Determination of the pressure at which TiAlBi2O6 (P4/mmm) attains a prescribed lattice parameter a

For TiAlBi2O6 (P4/mmm), the pressure is sought at which the lattice parameter a amounts to 3.851 Å, with a tolerance of 0.002 Å. Calculations with PBEsol in SIESTA serve to find it. The settings open to calculation are restricted to 0, 1.5, 3 and 6 GPa.

A first calculation is made at 0 GPa, giving 3.861 Å. Because the current result is too high and pressure usually shortens the lattice parameters, the search proceeds to 1.5 GPa. The value found there is 3.852 Å. With this result the target of 3.851 Å is reached within the tolerance, and the search is ended.